Which of 11 crystals of space group Pm that contain oxygen has a band gap of 2.229 eV within 0.100 eV? Candidates are calculated one after the other with PBEsol in Quantum ESPRESSO 7.5. Values of formation energy for each candidate, from earlier calculations, are listed below.

```
candidate   formation energy (eV/atom)
CaMg7O2F12                       -3.37
Cd2SeSO6                         -1.10
TaNb2VO8                         -2.63
CaHfTiPbO6                       -2.89
CsRb3As4O8                       -1.51
Ti2SnPb3O9                       -2.06
Ca2TeSeO6                        -1.89
MgHg3O4                          -0.80
LiSc2NbO6                        -3.02
NaAgH2O2                         -0.86
KLaHfTiO6                        -3.27
```

In earlier results for crystals of space group Pm that contain oxygen, formation energy and band gap mostly change in opposite directions. Candidates are chosen accordingly.

First run: KLaHfTiO6, with a band gap of 2.349 eV.

Since the value is above the target, LiSc2NbO6 is chosen next for its higher formation energy of -3.02 eV/atom. It yields 3.725 eV.

For LiSc2NbO6, the value shifted in the wrong direction. The formation energy therefore does not determine the result alone, and further candidates are needed. Since the value is above the target, Ti2SnPb3O9 is chosen next for its higher formation energy of -2.06 eV/atom. It yields 2.219 eV.

The crystal therefore matches the target, and no further candidates are needed.